### Search for a target effective hole mass among crystals that contain lanthanum

Calculations with PBEsol in Quantum ESPRESSO are used to find which of 10 crystals that contain lanthanum has an effective hole mass of 1.0 mₑ to within 0.1 mₑ, treating one candidate at a time.

The minimum direct gap of each candidate is known from earlier calculations and is listed below.

```
candidate    structure  minimum direct gap (eV)
LaYH6O6            P-6                     3.70
LaSc5GaN7           Cm                     0.80
LaYAl2Se6          R32                     0.65
LaAlPbO4          I4mm                     2.35
LaYAl2S6           R32                     1.33
LaScO3             R3c                     4.19
Ca3LaTa3O12        R3m                     3.15
KLaTe2            R-3m                     1.99
LaYO3            P-3m1                     3.88
LaCuSeO         P4/nmm                     1.44
```

For crystals that contain lanthanum, the effective hole mass is mostly larger where the minimum direct gap is larger, according to earlier results. This relation informs the selection. The first calculation concerns LaSc5GaN7. Its effective hole mass comes out at 0.7 mₑ. The result lies below the target. Moving to a larger minimum direct gap, the next candidate is LaYAl2S6 (1.33 eV), which gives 0.4 mₑ. Against the expected tendency, LaYAl2S6 takes the result further from the target. The minimum direct gap evidently does not determine the outcome alone, and the search goes on. As the value is too low, a candidate with a larger minimum direct gap is selected, namely LaCuSeO, with 1.44 eV. Its result is 0.5 mₑ. Since the value falls short of the target, the next candidate should have a larger minimum direct gap. The calculation for LaAlPbO4, whose minimum direct gap is 2.35 eV, gives 0.6 mₑ. As the value is too low, a candidate with a larger minimum direct gap is selected, namely LaYH6O6, with 3.70 eV. Its result is 1.0 mₑ. This lies within the tolerance, and the crystal is accordingly the one being looked for.